The band gap of LiH3CO3 (Pna2_1) is to be brought to 7.266 eV, within 0.010 eV. The required pressure is found by runs with HSE06@PBE, done in GPAW 26.7.0. For the structures, an earlier relaxation with r2SCAN+D3(BJ) was used. No settings other than 0, 1, 2 and 4 GPa can be used for the runs.

At 0 GPa, a first value of 7.318 eV is obtained. Too high a value was returned by the first run. That run had been made at an extreme setting. For this reason the remaining candidates all lie on one side, and 2 GPa is taken next. The result is 7.213 eV.

A straight line through the last two runs reaches the target at about 1.0 GPa. The nearest available setting is 1 GPa. It gives 7.266 eV. This is within the tolerance, and the search ends.